Adjusting the share of Ni replaced by Zn to set the mean nearest-neighbour distance of TiNi4SiO8 (F-43m)

At which share of Ni replaced by Zn does the mean nearest-neighbour distance of TiNi4SiO8 (F-43m) reach 1.824 Å, within 0.001 Å? We answer this with a series of PBEsol calculations in the unnamed code. Only the settings 0, 25, 50, 75 and 100 % were available for the calculations, and any answer must be drawn from them.

Starting at 100 %, the calculation returns 1.839 Å. With the first run at a limit of the range and its value too high, the search could move in one direction only. It turned next to 50 %, and the result was 1.828 Å. Drawing a straight line through the last two results places the target near 32 %. The run at 25 %, the nearest possible setting, gives 1.826 Å. The direction was right, the distance not yet sufficient, so the next run at 0 % gives 1.823 Å. The result falls within the tolerance, which ends the search after four runs. Interpolated between the calculated settings, the point giving exactly 1.824 Å lies at about 8.3 %.